**Finding the strain along [100] under uniaxial stress at which Sc4Al3GaN8 (Pm) reaches a target uniaxial stress**

At which strain along [100] under uniaxial stress does the uniaxial stress of Sc4Al3GaN8 (Pm) reach -8.4 GPa, within 0.8 GPa? We answer this with PET-OMAD-S calculations in UPET 0.3.1. The choice is limited to -2, -1, +1 and +2 %. A run at a setting in between is not possible.

The first setting is +2 %. It gives 7.5 GPa. The last run gives a value that is too high. The next setting follows from the fact that more stretching needs more tensile stress. It is +1 %, and it gives 3.9 GPa. The linear estimate from the last two runs is about -2.4 %. The closest setting we can use is -2 %. There the result is -8.6 GPa. It is within the tolerance. So three runs were enough to reach the target.